Which of 9 crystals of three elements has a density of 5.1 g/cm³, within 0.1 g/cm³? The density is calculated for one candidate at a time, with PET-OMat-S+D3(BJ) in UPET. The candidates and their known values of the mean atomic mass are given below.

| candidate | structure | mean atomic mass (u) |
|---|---|---|
| PbBi6Te10 | R-3m | 161.00 |
| ZnCd2S3 | Cmc2_1 | 64.40 |
| Al2CdSe4 | I-4 | 68.89 |
| Li7TaO6 | R3 | 23.25 |
| Zn2SeS | Pmc2_1 | 60.45 |
| In3SbP2 | P3m1 | 88.03 |
| Zn2SeS | R3m | 60.45 |
| Na2CO3 | C2/m | 17.66 |
| GaInS3 | Cmc2_1 | 56.14 |

Among crystals of three elements, a higher mean atomic mass mostly goes with a higher density, according to earlier results. The search uses this to choose the next candidate.

The first candidate is GaInS3, and its density comes out as 4.2 g/cm³.

This is too low, so a crystal with a higher mean atomic mass is tried next: In3SbP2, whose mean atomic mass is 88.03 u. It gives 5.1 g/cm³.

This is the crystal that was sought, and no further candidates need to be checked.